Biaxial strain in the (001) plane as a control of the volume per atom in WMo (Cmm2)

This section locates, by WC calculations in SIESTA, the biaxial strain in the (001) plane for which the volume per atom of WMo (Cmm2) equals 16.20 Å³ within 0.03 Å³. Calculations are available only at 0, +1, +2 and +3 %.

Starting at 0 %, we obtain 15.67 Å³. It is known that stretching a crystal usually gives it more volume. As the result was too low, the search moved to +2 % and obtained 16.01 Å³.

A straight line through the two most recent points meets the target near +3.1 %. The run at +3 %, the nearest possible setting, yields 16.18 Å³. The target of 16.20 Å³ is thus met within the tolerance, and the search stops here.